Which of 11 crystals of space group R3 that contain oxygen reaches a minimum direct gap of 3.195 eV within 0.200 eV? I address this with PBE0 calculations in VASP, one candidate after another. Before these calculations, I relaxed the crystal structures with a different method, PBEsol.

The mean atomic mass is already known for every candidate and is listed below.

```
candidate  mean atomic mass (u)
GaIn3O6                    51.0
Li2NbBiO6                  41.2
Cd2GeSnO6                  51.2
Ga2InBiO6                  55.9
ScAlGa2O6                  30.7
NaLiNb2O6                  31.2
Li2BiSbO6                  44.1
Mg2TiGeO6                  26.5
Al3GaO6                    24.7
Sc3GaO6                    30.1
ZnCdSi2O6                  33.0
```

Since earlier results for crystals of space group R3 that contain oxygen mostly pair a higher mean atomic mass with a smaller minimum direct gap, I use the mean atomic mass to pick which candidate to try.

The first candidate is Mg2TiGeO6, for which I obtain 5.831 eV. The value lies above the target, so I select Li2BiSbO6, with a higher mean atomic mass of 44.1 u. I find 3.202 eV. This crystal matches the target of 3.195 eV within the tolerance, so it is the one I was looking for. The search took two runs.